# A search through crystals of space group F-43m for a wanted value of formation energy

Calculations with PBEsol in VASP, one candidate at a time, are used to find which of 8 crystals of space group F-43m has a formation energy of -1.585 eV/atom, within 0.100 eV/atom.

From earlier calculations we already know the mean nearest-neighbour distance of every candidate. These values are collected in the following table.

| candidate | mean nearest-neighbour distance (Å) |
|---|---|
| Na2AlIn | 3.075 |
| MgSc4NiO8 | 2.033 |
| LiLu4AlSe8 | 2.540 |
| Al4GaHgSe8 | 2.559 |
| ScGaAgPt | 2.762 |
| SrMgAgN | 2.889 |
| BaCaHfSnO6 | 2.216 |
| CaHfSnPbO6 | 2.200 |

Earlier calculations on crystals of space group F-43m show that the formation energy mostly increases with the mean nearest-neighbour distance. This rule, which we apply only to crystals of space group F-43m, guides the choice.

1. We start with SrMgAgN. The calculation gives 0.286 eV/atom.
2. Since the value is too high, we look for a smaller mean nearest-neighbour distance. BaCaHfSnO6, at 2.216 Å, gives -2.850 eV/atom.
3. From a straight line through the last two results we estimate a mean nearest-neighbour distance of 2.487 Å. The nearest candidate left is LiLu4AlSe8, with 2.540 Å, giving -1.577 eV/atom.

The result fits the target of -1.585 eV/atom, so this is the crystal we wanted. In all, the search took three runs.